The task is to find, among 10 crystals that contain zinc, a crystal with a minimum direct gap of 0.79 eV within 0.10 eV. We calculate one candidate after another with WC, using SIESTA 5.4.2. The crystal structures come from an earlier relaxation with r2SCAN. The table below lists the known mean atomic mass of each candidate.

```
candidate     structure  mean atomic mass (u)
Zn6Te3Se2S         P3m1                  80.4
ZnSnAsP              Cc                  72.5
Zn5Te3Se2            Cm                  86.8
MgZn2CdSi2O8         C2                  32.3
LaZnPO             R-3m                  62.8
Mg2ZnCd3S6         P2/m                  53.6
Zn4SiSnO8         F-43m                  38.3
Zn5Te4Se            R3m                  91.6
TiZnO3              R-3                  32.2
CaZnO2         I4_1/amd                  34.4
```

To choose the next candidate, I rely on earlier results for crystals that contain zinc: those with a higher mean atomic mass mostly have a smaller minimum direct gap.

The search opens with Zn4SiSnO8, which gives 1.54 eV.

This is above the target, so we pick a crystal with a higher mean atomic mass next: Mg2ZnCd3S6, with a mean atomic mass of 53.6 u. It gives 0.87 eV.

This matches 0.79 eV within the tolerance, so the search ends here after two runs.